## Selecting among crystals of space group C2 by band gap

Among 9 crystals of space group C2, the task is to find one with a band gap of 2.545 eV, within 0.100 eV. The band gap is calculated with PBE in Quantum ESPRESSO, one candidate at a time. Earlier calculations give the formation energy of each candidate, as listed below.

```
candidate   formation energy (eV/atom)
HfSn3O8                         −1.780
In3Au7                          −0.117
Li2HfWO6                        −2.551
VCo2Ni2Mo                       −0.067
Al8Cu2PtRu                      −0.376
LiScBi2O7                       −1.495
Ti2Ta3NbC6                      −0.781
Y2TaNbO8                        −3.210
NaLiB2O4                        −2.233
```

Earlier results for crystals of space group C2 show that those with a higher formation energy mostly have a smaller band gap. This guides the choice of candidates.

Starting with In3Au7, the calculated band gap is 0.000 eV. That is too low. A candidate with a lower formation energy is needed, so HfSn3O8 (−1.780 eV/atom) comes next and gives 2.587 eV. That value is close enough to 2.545 eV, so this crystal is the one sought, found after two runs.